Setting the strain along [010] under uniaxial stress to reach a wanted density for PbO (Pbcm)

We want the strain along [010] under uniaxial stress that brings the density of PbO (Pbcm) to 9.24 g/cm³, with a tolerance of 0.01 g/cm³. To find it, we run calculations with optB88-vdW in SIESTA at several settings. Keep in mind that results can be obtained for -1, 0, +1 and +2 % only, so those are the settings we can check.

Run one is at 0 % and yields 9.33 g/cm³.
With the result too high, we use a piece of physics: stretching a crystal usually lowers its density. That puts the next setting at +1 %, and the calculation gives 9.28 g/cm³.
Using a linear estimate through the last two points gives about +1.8 %. The nearest setting is +2 %, and there the value is 9.23 g/cm³.
We are within the tolerance now, and the search stops.